Search among crystals that contain sodium for a given minimum direct gap

Among 9 crystals that contain sodium, a crystal with a minimum direct gap of 8.4 eV is sought, within a tolerance of 0.2 eV. Each candidate is calculated in turn, with HSE06+D3(BJ) in VASP 6.6.1. Structural relaxation was carried out separately, with PBE, before the present calculations.

For all candidates, the mean atomic mass is available in advance. The values are as follows.

| candidate | mean atomic mass (u) |
|---|---|
| NaCl (rock salt) | 29 |
| NaAgS (Pnma) | 54 |
| NaBr (rock salt) | 51 |
| NaInTe2 (I4/mcm) | 98 |
| Na6BiSb (P-6m2) | 59 |
| Rb2Na2Se3S3 (Cm) | 55 |
| NaF (rock salt) | 21 |
| NaI (rock salt) | 75 |
| NaCuO (I4/mmm) | 34 |

In earlier work on crystals that contain sodium, crystals with a higher mean atomic mass have mostly shown a smaller minimum direct gap. The next candidate is chosen with this in mind. First, NaInTe2 was calculated, giving 1.5 eV. As the value is too low, the search moved to a lower mean atomic mass, choosing NaCuO (34 u). The calculation gave 2.8 eV. The result falls short of the target. The next candidate is therefore NaF, whose mean atomic mass is lower at 21 u. Its result was 8.3 eV. This identifies the crystal in question, and no further candidates were examined.